We search for the strain along [001] under uniaxial stress that sets the density of Cs2LiGaH4F2 (C2/m) to 4.034 g/cm³ within 0.007 g/cm³. Each run uses PBEsol in the unnamed plane-wave code. Calculations are available only at -2, -1, 0, +1 and +2 %.

We begin with -1 %, which gives 4.064 g/cm³. The result to date is too high. The next step follows from the fact that stretching a crystal usually lowers its density. Setting +1 % gives 3.997 g/cm³.

Fitting a straight line to the last two points gives roughly -0.1 %. The nearest setting we can use is 0 %. It returns 4.031 g/cm³. This agrees with the target within the tolerance, and the search ends.